We want the biaxial strain in the (010) plane at which WMo3Se8 (Pmm2) has a volume per atom of 21.41 Å³, give or take 0.05 Å³, and find it with optB88-vdW in CP2K 2026.2. We can run calculations at -1.5, -0.75, 0, +0.75 and +1.5 % and at no other settings.

The search begins with a run at +0.75 %, giving 21.67 Å³. As stretching a crystal usually gives it more volume, and the result so far is too high, 0 % is tried next. It yields 21.43 Å³. This meets the target of 21.41 Å³ within the tolerance, so no further runs are needed.